## Search among crystals that contain oxygen for a given minimum direct gap

The aim is to find which of 13 crystals that contain oxygen has a minimum direct gap of 1.3 eV, within 0.1 eV. The minimum direct gap is calculated with PBE in VASP 6.6.1, one candidate at a time.

From earlier calculations, the candidates have the following formation energies.

```
candidate            structure  formation energy (eV/atom)
ZrHfTi2O8                 Pmmm                       -3.21
K3NbO8                   I-42m                       -1.44
Zr3TiO8                   Pmm2                       -3.28
NbAlO4                  P2_1/c                       -2.60
Sr2MgNb2PbO9             P-3m1                       -2.68
BeO                  rock salt                       -2.28
KLaZr2O6                P4/mmm                       -3.21
AuSn2SbO6                 Pmm2                       -1.01
Sc2O3                    P-3m1                       -3.43
SrZrO3                    Pnma                       -3.32
SrHgTeO                   Cmcm                       -1.06
Na2ZnO2                   Ibam                       -1.36
KTaO3         cubic perovskite                       -2.67
```

For crystals that contain oxygen, earlier results show that a higher formation energy mostly goes with a smaller minimum direct gap, and the choice of candidates follows this.

The first candidate is KTaO3, with a minimum direct gap of 2.7 eV. To lower the result, K3NbO8 is chosen for its higher formation energy of -1.44 eV/atom. It gives 2.9 eV. Against the rule of thumb, K3NbO8 moved the result away from the target. The formation energy is not all that counts, and the search goes on. Since the value exceeds the target, SrHgTeO follows, with a higher formation energy (-1.06 eV/atom) and a result of 0.2 eV. A straight line through the last two results puts the target at a formation energy of about -1.21 eV/atom. Of those left, Na2ZnO2 comes nearest (-1.36 eV/atom) and gives 1.4 eV. The result meets the target of 1.3 eV within tolerance, and the search ends with this crystal after four runs.